This section determines the biaxial strain in the (11-20) plane at which the minimum optical phonon frequency of LiO (P6_3/mmc) equals 112.1 cm⁻¹ to within 1.0 cm⁻¹, using PBEsol calculations in VASP. The set of settings at which runs are possible is limited to -1, 0, +1 and +2 %.

Starting at 0 %, the calculation returns 134.4 cm⁻¹. As the result is too high and its dependence on the setting is not yet known, a second run follows at +1 %, which yields 124.8 cm⁻¹.

From a linear estimate based on the last two runs, the target lies at about +2.3 %. The next run is therefore made at +2 %, the nearest available setting, and gives 112.1 cm⁻¹. With this result inside the tolerance, the search ends.